**The mean nearest-neighbour distance of Ga5SbAs2P2 (R3m) as a function of biaxial strain in the (0001) plane: locating the target**

This part of the work searches over biaxial strain in the (0001) plane for Ga5SbAs2P2 (R3m) until its mean nearest-neighbour distance matches 2.4823 Å to within 0.0008 Å, using GFN1-xTB calculations in tblite 0.8.0. We can carry out the calculations at -3, -1.5, 0, +1.5 and +3 %, and at no other settings.

We started at 0 % and got 2.4753 Å. So far the result is too low. Since stretching a crystal usually moves its atoms apart, we moved to +1.5 % next, and that gave 2.4800 Å. Since the last step was in the right direction but too short, we pushed on to +3 %, which gives 2.4821 Å. This meets the target of 2.4823 Å within the tolerance, and the search is finished.